## Finding a match in band gap among crystals of space group I-4 that contain nitrogen

The goal is to find, among 9 crystals of space group I-4 that contain nitrogen, a crystal whose band gap is 1.182 eV to within 0.070 eV. The band gap was computed with PBE in CP2K, candidate by candidate. These are the volume per atom values from earlier calculations, one per candidate:

```
candidate  volume per atom (Å³)
HfGe5N8                   12.42
Hf5GeN8                   12.99
Ge5SnN8                   12.39
SiGe2SnN4                 14.47
HfSi4GeN8                 10.93
TiSiGe2N4                 13.57
ZrSiGe2N4                 14.64
ZnSi2GeN4                 11.57
SiGe5N8                   11.37
```

For crystals of space group I-4 that contain nitrogen, earlier results suggest that those with a larger volume per atom mostly have a smaller band gap. That helps narrow down which candidate to try.

The first calculation is for HfSi4GeN8. It gives 2.362 eV. That's above the target. Next is HfGe5N8, whose volume per atom is larger at 12.42 Å³, and it gives 1.145 eV. This one meets the target of 1.182 eV, so the search ends here after two runs.